The goal is a mean nearest-neighbour distance of 2.5987 Å, within 0.0020 Å, for SnS2 (CdI2 type). The setting to adjust is the biaxial strain in the (0001) plane, and each run uses PBE+D3(BJ) in Quantum ESPRESSO. Runs can only be set up at the following settings: -1.6, -0.8, 0, +0.8 and +1.6 %.

The search begins at 0 %, which gives 2.5830 Å.

So far the result is too low, and it is known that stretching a crystal usually moves its atoms apart. The search therefore continues with +1.6 % and obtains 2.5991 Å.

This result lies within the tolerance, and the search ends here.

An interpolated setting for exactly 2.5987 Å would be about +1.560 %.